The task is to find the biaxial strain in the (0001) plane that brings the volume per atom of MgZnCdS3 (P3m1) to 23.395 Å³, within 0.050 Å³. Each run is a PBE calculation in VASP. Only the settings -1.2, 0, +1.2 and +2.4 % are open to us.

We begin at 0 %. The result is 23.052 Å³. At this point the value is too low. A known fact helps here: stretching a crystal usually gives it more volume. It points the search toward +2.4 %. The value for +2.4 % is 23.763 Å³. Draw a straight line through the last two results. It meets the target near +1.2 %. We run the nearest setting, +1.2 %, and get 23.408 Å³. That result is close enough to the target of 23.395 Å³. The search stops here.